This entry tracks a search for the strain along [0001] under uniaxial stress that brings the density of VWCN (R3m) to 11.14 g/cm³, within 0.01 g/cm³, using PBEsol calculations in SIESTA 5.4.2. Bear in mind that we can only look at -2, -1, 0, +1 and +2 %, since those are the settings for which runs can be done here.

Starting from 0 %, the first result is 11.20 g/cm³. The value so far is too high. Since stretching a crystal usually lowers its density, the next setting to try is +2 %, which gives 11.08 g/cm³. From the last two runs, a linear estimate places the target at about +1.0 %. At +1 %, the closest available setting, the result is 11.14 g/cm³. This is within the tolerance of the target, so the search stops here after three runs.